The band gap of Si7Ge4Sn (Cm) is to be brought to 0.311 eV, within 0.002 eV. The required strain along [010] under uniaxial stress is found by runs with PBE, done in the unnamed plane-wave code. Runs are possible only at 0, +0.75, +1.5 and +2.25 %.

A first run at 0 % gives 0.229 eV. Too low a value was returned by the first run. That run had been made at an extreme setting. For this reason the remaining candidates all lie on one side, and +0.75 % is taken next. The result is 0.307 eV.

The target is approached but not reached. A run further on, at +2.25 %, gives 0.320 eV. From a linear estimate, the target is expected near +1.21 %. So +1.5 % is used, as the closest setting. The result is 0.316 eV. No setting meets the tolerance. The target of 0.311 eV lies between the results of +0.75 % and +1.5 %, which are neighbours among the available settings. Neither result is close enough. The nearest is obtained with +0.75 %, at 0.307 eV. A straight line between the two results reaches the target at about +1.08 %.